# Picking a crystal with a set maximum zone-centre phonon frequency without LO shift from crystals of space group I4/mmm

Among 11 crystals of space group I4/mmm, we look for one with a maximum zone-centre phonon frequency without LO shift of 720.5 cm⁻¹, within 60.0 cm⁻¹, calculating each candidate separately with WC in SIESTA 5.4.2. For every candidate, the mean atomic mass is known in advance and given below.

| candidate | mean atomic mass (u) |
|---|---|
| LaC2 | 54.31 |
| WSi2 | 80.00 |
| MgC2 | 16.11 |
| BaAu2Se2 | 137.84 |
| Y2AuO4 | 62.68 |
| Cd2SiO4 | 45.27 |
| Ti2N2O | 27.95 |
| Sn3Te2Se | 115.05 |
| Ta2S5 | 74.60 |
| BaLi2Se2 | 61.83 |
| Nb2S5 | 49.44 |

Earlier results indicate that, for crystals of space group I4/mmm, the maximum zone-centre phonon frequency without LO shift is mostly lower where the mean atomic mass is higher. The choice of candidates follows this pattern.

For BaAu2Se2, the first candidate, the calculated maximum zone-centre phonon frequency without LO shift is 157.9 cm⁻¹.

The value falls short of the target, so the next choice is Sn3Te2Se, whose mean atomic mass is lower at 115.05 u. Its result is 106.0 cm⁻¹.

For Sn3Te2Se, the result moved away from the target. This shows that the mean atomic mass is not the whole story. The search goes on from here. Since the value is too low, we turn to Ta2S5, with a lower mean atomic mass of 74.60 u. The result is 540.9 cm⁻¹.

A linear estimate from the last two results places the target near a mean atomic mass of 57.90 u. The closest remaining candidate is LaC2 (54.31 u), which yields 1638.2 cm⁻¹.

Next comes Y2AuO4, whose mean atomic mass of 62.68 u is closest to the linear estimate of 71.28 u. Its result is 723.7 cm⁻¹.

The result is close enough to 720.5 cm⁻¹, so this crystal is the one the search was looking for.